# Searching films with (100) faces for a chosen electron affinity

Here we look for a crystal with an electron affinity of 4.11 eV, within 0.10 eV, among 10 films with (100) faces. One candidate at a time is calculated with LAK using VASP. The structures used here were relaxed beforehand with a different method, PBEsol. Since the band gap of each candidate was calculated earlier, we can list it right away:

| candidate | crystal structure | film | band gap (eV) |
|---|---|---|---|
| ZrO2(100) | P4_2/nmc | 9.0 Å | 3.5 |
| Al2GaSb3(100) | Imm2 | 8.7 Å | 1.0 |
| Ag2GeS3(100) | Cmc2_1 | 5.8 Å | 2.1 |
| SiGe5(100) | Imm2 | 8.0 Å, H-capped | 1.7 |
| CaMnO3(100) | Pnma | 10.6 Å | 0.7 |
| ZrHfSe4(100) | I-4m2 | 10.5 Å | 0.9 |
| Al5Sb3As2(100) | I-4m2 | 4.2 Å | 1.7 |
| Al3Sb2P(100) | Imm2 | 8.4 Å | 1.3 |
| TiO2(100) | P4_2/mnm | 13.8 Å | 2.7 |
| LaCuSeO(100) | P4/nmm | 8.0 Å | 1.7 |

Earlier results for films with (100) faces show that those with a larger band gap mostly have a smaller electron affinity. We can use this to guide the choice.

First on the list is SiGe5(100), which gives an electron affinity of 2.98 eV. Because the result is too low, we choose ZrHfSe4(100), whose band gap of 0.9 eV is smaller. Its result is 5.11 eV. A straight line through the last two results puts the target at a band gap of about 1.3 eV. Among the crystals left, Al3Sb2P(100) comes nearest (1.3 eV), and it gives 4.04 eV. This is the crystal we were looking for, so the search is finished.